Calculations with VASP 6.6.1 at the PBEsol level are employed to determine the biaxial strain in the (001) plane at which the density of NaInO (P4/mmm) equals 5.13 g/cm³ within 0.01 g/cm³. It should be kept in mind that the available settings are limited to -1, 0, +1 and +2 %.

At +2 %, the initial calculation yields 4.95 g/cm³. The result so far was too low, and since stretching a crystal usually lowers its density, the next run used +1 %, which gave 5.04 g/cm³. The last two results, joined by a straight line, point to a setting of about 0.0 %. The nearest one, 0 %, gives 5.13 g/cm³. Since this meets the target of 5.13 g/cm³ within the tolerance, the search ended here, having required three runs in all.